Among 11 crystals that contain scandium, the aim was to find one with a minimum direct gap of 5.4 eV, within 0.1 eV. Each candidate was calculated separately with MS2 in GPAW. For the geometry, structures that had previously been relaxed with PBEsol were used.

The known mean atomic mass of the candidates is listed in the next table.

```json
[
  {"candidate": "ScGaCu2O4", "structure": "P-3m1", "mean atomic mass (u)": 38.22},
  {"candidate": "LuScO3", "structure": "P3m1", "mean atomic mass (u)": 53.58},
  {"candidate": "ScAlO3", "structure": "R3c", "mean atomic mass (u)": 23.99},
  {"candidate": "ScInO3", "structure": "R3", "mean atomic mass (u)": 41.55},
  {"candidate": "YScO3", "structure": "P3m1", "mean atomic mass (u)": 36.37},
  {"candidate": "KNa2ScF6", "structure": "Fm-3m", "mean atomic mass (u)": 24.40},
  {"candidate": "Sc2SiGeO7", "structure": "Cm", "mean atomic mass (u)": 27.51},
  {"candidate": "ScAlGaN3", "structure": "P3m1", "mean atomic mass (u)": 30.61},
  {"candidate": "ScInCu2O4", "structure": "C2/m", "mean atomic mass (u)": 43.86},
  {"candidate": "LiScS2", "structure": "R-3m", "mean atomic mass (u)": 29.00},
  {"candidate": "ScInO3", "structure": "P3m1", "mean atomic mass (u)": 41.55}
]
```

Earlier results showed a trend for crystals that contain scandium: those with a higher mean atomic mass mostly had a smaller minimum direct gap. This guided which candidate was tried. For the first candidate, ScGaCu2O4, the minimum direct gap was 1.9 eV. Because the result was too low, the search turned to a lower mean atomic mass. ScAlO3, with a mean atomic mass of 23.99 u, gave 5.4 eV. The result was within the tolerance, so this crystal was the one looked for.